The mean nearest-neighbour distance of Fe4Si3Ge (R3) as a function of the biaxial strain in the (0001) plane

We want to find the biaxial strain in the (0001) plane at which the mean nearest-neighbour distance of Fe4Si3Ge (R3) reaches 2.284 Å, within 0.001 Å. To answer this, we run MACE-MPA-0 calculations in MACE 0.3.16. Keep in mind that runs are possible at -2, -1, 0, +1 and +2 % and at no other settings.

The first run, at 0 %, gives 2.289 Å. The result is too high. Physics helps with the next choice here: stretching a crystal usually moves its atoms apart. Following this, we move to −2 %, which gives 2.277 Å. By a linear estimate through the last two runs, the target lies near −0.8 %. The run at −1 %, the nearest available setting, gives 2.284 Å. This value is close enough to the target, so the search is finished.